### Screening point defects in crystals that contain phosphorus for a wanted change in volume per atom

We are looking among 10 point defects in crystals that contain phosphorus for one with a change in volume per atom of -3.85 %, to within 0.20 %. Each candidate is calculated separately with PBE+D3(BJ) in the unnamed code. Earlier calculations give the distance to the site's neighbours for each candidate, as listed below.

```
candidate,crystal structure,defect,mean distance to neighbours (Å)
SnSbPS6,R3,"Ga-doped, cell of 36 atoms",2.513
AgBiP2Se6,R-3,"Te-doped, cell of 40 atoms",2.466
NiPS3,C2/m,16.7% Mg,2.555
AlB2PN2,Cm,12.5% O,1.423
Sb4P3Cl3,Pm,16.7% S,2.539
AlBPN,P-6m2,"Si-doped, cell of 36 atoms",1.709
ZrPCl,P3m1,"O-doped, +2.4% biaxial strain in the (0001) plane, cell of 27 atoms",2.119
Al2PBrCl2,P2/m,"Zr-doped, cell of 24 atoms",2.553
Al2PN,R3m,6.25% O,2.231
AsPO4,Pnma,"V-doped, cell of 48 atoms",1.720
```

Earlier results tell us that for point defects in crystals that contain phosphorus, the change in volume per atom is mostly larger when the distance to the site's neighbours is larger. That guides the choice here. Our first calculation is for Si-doped AlBPN: -3.47 %. To bring the value down we choose a smaller distance to the site's neighbours: AlB2PN2 with 12.5% O has 1.423 Å and gives -3.79 %. The result lies within the tolerance, so this crystal is the one we wanted.